**Search among crystals of space group P3m1 that contain silver for a target maximum zone-centre phonon frequency without LO shift**

Target: a maximum zone-centre phonon frequency without LO shift of 267.7 cm⁻¹, within 6.0 cm⁻¹. Candidates: 8 crystals of space group P3m1 that contain silver. Each is calculated with PET-OMat-S in UPET 0.3.1, one at a time.

The table below lists the mean nearest-neighbour distance of each candidate from earlier calculations.

```json
[
  {"candidate": "In3Ag5Au4", "mean nearest-neighbour distance (Å)": 2.876},
  {"candidate": "In5Ni2Ag2Bi", "mean nearest-neighbour distance (Å)": 2.796},
  {"candidate": "Ag2AuSb", "mean nearest-neighbour distance (Å)": 2.936},
  {"candidate": "AlCo2Ag2As", "mean nearest-neighbour distance (Å)": 2.440},
  {"candidate": "CuAg2Ir3", "mean nearest-neighbour distance (Å)": 2.714},
  {"candidate": "InAgAu3", "mean nearest-neighbour distance (Å)": 2.790},
  {"candidate": "Co10NiAg", "mean nearest-neighbour distance (Å)": 2.457},
  {"candidate": "NiAg2Sn", "mean nearest-neighbour distance (Å)": 2.688}
]
```

Earlier results for crystals of space group P3m1 that contain silver show that those with a larger mean nearest-neighbour distance mostly have a lower maximum zone-centre phonon frequency without LO shift. This guides the choice.

The search begins with Ag2AuSb. The calculated maximum zone-centre phonon frequency without LO shift is 145.1 cm⁻¹. The value is below the target, so we pick a smaller mean nearest-neighbour distance. NiAg2Sn has 2.688 Å and gives 221.7 cm⁻¹. The result falls short of the target. We move to Co10NiAg, with a smaller mean nearest-neighbour distance of 2.457 Å, and get 290.0 cm⁻¹. The search stopped after three runs. According to the results and the search rule, the wanted mean nearest-neighbour distance lies between 2.457 Å and 2.688 Å. No untried candidate has a mean nearest-neighbour distance in this range. The closest result was 290.0 cm⁻¹, for Co10NiAg.